Here we search 15 films that contain ruthenium for a surface energy of 2.587 J/m², allowing 0.080 J/m² either way. Every calculation is a PBE run in the unnamed plane-wave code, made for one candidate before moving on.

From earlier calculations, the mean nearest-neighbour distance of each candidate is already known, as listed below.

```
candidate          crystal structure    film  mean nearest-neighbour distance (Å)
RuBiO3(11-20)                    R3c   5.8 Å                                 2.00
AlRu(110)                  CsCl type   4.2 Å                                 2.58
Ni2RuSi6(001)                   Immm   5.8 Å                                 2.33
TiNbAl2Ru4(10-10)               R-3m   6.3 Å                                 2.52
Ru2SiGe(100)                    P2_1   4.8 Å                                 2.43
NiRu2Si6(100)                   Immm   7.7 Å                                 2.34
GdPdRuSi2(100)                 I-4m2   6.1 Å                                 2.52
La2CoRuO6(010)                P2_1/c   8.6 Å                                 2.06
RuSi(001)                      P2_13   7.1 Å                                 2.43
Na2CoRuO4(010)                  C2/m   4.5 Å                                 2.03
NiRu5(100)                    Pmn2_1   5.4 Å                                 2.50
Al6CoNi3Ru2(010)                Cmmm   6.2 Å                                 2.48
LuRuB4(010)                     Pbam  17.1 Å                                 1.96
Zr3RuW2Si3(010)                 Amm2   6.1 Å                                 2.58
Zr3VRu3Si2(10-10)              P-62m  17.2 Å                                 2.60
```

Previous results for films that contain ruthenium suggest that a larger mean nearest-neighbour distance generally accompanies a higher surface energy. The choice of candidate is guided by this.

We begin with RuBiO3(11-20), and its surface energy is found to be 0.668 J/m². Since the value is too low, we choose AlRu(110), with a larger mean nearest-neighbour distance of 2.58 Å, and obtain 2.370 J/m². That is too low, so we turn to a crystal with a larger mean nearest-neighbour distance: Zr3VRu3Si2(10-10), whose mean nearest-neighbour distance is 2.60 Å. It gives 2.540 J/m². With this result we have found the crystal sought, and the search ends.